The aim is the biaxial strain in the (001) plane at which SiCN2 (Pmn2_1) has a volume per atom of 9.77 Å³, to within 0.01 Å³. Calculations use MACE-MPA-0 in MACE. The available settings are 0, +1, +2 and +3 %. No other setting can be run.

The first run, at 0 %, gives 9.49 Å³.
It is known that stretching a crystal usually gives it more volume. Because the current value is too low, the next run used +2 % and obtained 9.68 Å³.
A straight line through the last two runs reaches the target at about +2.9 %. The nearest available setting, +3 %, gives 9.78 Å³.
That result is within the tolerance, and the search stops after three runs.